On the share of V replaced by Cr at which V (bcc) attains a set density

For V (bcc), the share of V replaced by Cr is varied until the density equals 7.18 g/cm³ within 0.05 g/cm³. All runs use PBEsol in VASP 6.6.1. Runs can be performed at the following settings only: 0, 25, 50 and 75 %.

At 25 %, the first result is 6.86 g/cm³.

This lies below the target. For a second point, the run at 75 % gives 7.48 g/cm³.

A straight line through the two latest results meets the target at about 51 %. The setting 50 % is taken as nearest and gives 7.17 g/cm³.

With this, the target of 7.18 g/cm³ is matched within the tolerance. The search ends here.

A summary of every run is given below, in the order of execution.

| share replaced (%) | density (g/cm³) |
|---|---|
| 25 | 6.86 |
| 75 | 7.48 |
| 50 | 7.17 |